Take 13 crystals of four elements. We look for an effective electron mass of 0.21 mₑ, with a tolerance of 0.03 mₑ. We calculate one crystal after another with BLYP in VASP 6.6.1. Before these calculations, the crystal structures had been relaxed. The method for that was PBE.

The table below lists the band gap for each candidate. These values come from earlier calculations.

| candidate | band gap (eV) |
|---|---|
| La3YAl4O12 (Im-3m) | 3.5 |
| GaCuSeS (I2_12_12_1) | 0.3 |
| GaIn2BiS6 (R3) | 1.1 |
| ZnIn4CdO8 (F-43m) | 1.1 |
| GeSnTeS (Cm) | 0.6 |
| Ba2HgB2O6 (R-3m) | 1.5 |
| Sr2ZrHfO6 (I4/m) | 3.9 |
| Al6AsPN4 (Cm) | 2.4 |
| LaY3Al4O12 (Im-3m) | 3.1 |
| Ba2NaLiAs2 (P-62m) | 0.8 |
| GaCuSeS (P-4) | 0.4 |
| GaIn2BiSe6 (R3) | 0.7 |
| Al3Ga2CuO8 (P1) | 0.4 |

Earlier results give us a hint for crystals of four elements. Those with a larger band gap mostly have a larger effective electron mass as well. We let this guide the choice. Take LaY3Al4O12 first. It gives 0.53 mₑ. Too high. We move to Ba2HgB2O6, whose band gap is smaller at 1.5 eV. That gives 0.41 mₑ. The value is above the target. Next comes a crystal with a smaller band gap: GeSnTeS, at 0.6 eV. Its result is 0.21 mₑ. This is close enough to 0.21 mₑ. So this crystal is the one we wanted.